To find the pressure that brings the lattice parameter a of LiBi (P4/mmm) to 3.316 Å within 0.003 Å, a series of PBEsol calculations was run in VASP. Calculations are, however, available only at 0, 1, 2 and 4 GPa, so the answer must be drawn from these settings alone.

A first calculation at 4 GPa produces 3.273 Å.

2 GPa is the setting taken next. The reasoning is straightforward: the value is at present too low, and pressure usually shortens the lattice parameters. At 2 GPa the calculation gives 3.301 Å.

A linear estimate from the last two points places the target near 0.9 GPa, so the next run is at 1 GPa, the closest setting available. It gives 3.317 Å.

The result lies within the tolerance, so no further runs are needed.